The question is at which biaxial strain in the (0001) plane the band gap of SiC5 (P3m1) equals 1.82 eV, to within 0.03 eV. It is answered by r2SCAN calculations carried out in GPAW. Runs are available only at the following settings: -1.5, -0.75, 0, +0.75 and +1.5 %.

The first run is made at 0 % and gives 1.68 eV. This is below the target. One run does not show in which direction to move, so a second run is made at +0.75 %. It gives 1.83 eV. The result agrees with the target of 1.82 eV within the tolerance. The search is complete after two runs.